### Setting the biaxial strain in the (0001) plane to reach a chosen volume per atom in Co9Rh2Ir (P-62m)

This section looks at the volume per atom of Co9Rh2Ir (P-62m). We look for the biaxial strain in the (0001) plane where it equals 12.26 Å³, within 0.02 Å³. All runs use PBE in Quantum ESPRESSO 7.5. The runs are limited to 0, +0.75, +1.5 and +2.25 %.

At +2.25 %, the first run gives 12.38 Å³. It is known that stretching a crystal usually gives it more volume. The current value is too high, so the next setting was +1.5 %. This run gave 12.25 Å³.

That is close enough to the target of 12.26 Å³. The search stops here. Between the runs, interpolation gives about +1.558 % for exactly 12.26 Å³.